Here we're looking for the biaxial strain in the (0001) plane that gives InN (wurtzite) a bulk modulus of 121.58 GPa, within 2.00 GPa. The calculations are done with PBEsol in Quantum ESPRESSO. The runs are limited to 0, +1.2, +2.4 and +3.6 %, with nothing in between.

Starting at 0 %, we get 136.15 GPa. Here the first run already used the outermost setting and landed too high. With only one side left to try, we take +2.4 %, and the result is 117.71 GPa. The target lies between the results at 0 % and +2.4 %, so we try +1.2 %, which sits between them. It gives 126.94 GPa. We end up between +1.2 % and +2.4 %, two adjacent settings whose results straddle 121.58 GPa. Neither is close enough. If we pick the nearer, that's +2.4 % at 117.71 GPa, and a straight line between the two results crosses the target at around +1.9 %.